Picking one of the crystals of space group P6_3mc that contain tellurium by its band gap

Here we search among crystals. There are 12 crystals of space group P6_3mc that contain tellurium to choose from. We want a band gap of 2.511 eV (within 0.060 eV). Each calculation uses VASP 6.6.1 with PBE and covers one candidate. Before these calculations, each structure was relaxed with PBEsol.

The mean atomic mass needs no new calculation. Here are the known values for all candidates.

| candidate | mean atomic mass (u) |
|---|---|
| Cd4TeSe3 | 102 |
| MgTe | 76 |
| HgTe | 164 |
| Zn3HgTe4 | 113 |
| CuTe | 96 |
| ZnTe | 96 |
| Zn3PbTe4 | 114 |
| Zn3CdTe4 | 102 |
| MgZn3Te4 | 91 |
| CdTe | 120 |
| MgZnCdTe3 | 97 |
| Cd4Te3Se | 114 |

Here a rule from crystals of space group P6_3mc that contain tellurium helps. As the mean atomic mass goes up, the band gap mostly goes down in these crystals. We choose accordingly.

We begin with MgZnCdTe3. Its calculated band gap is 1.049 eV. Since the value is too low, a crystal with a lower mean atomic mass is chosen next. This is MgTe, with 76 u, and it gives 2.482 eV. We have found the crystal we were looking for. The search is over.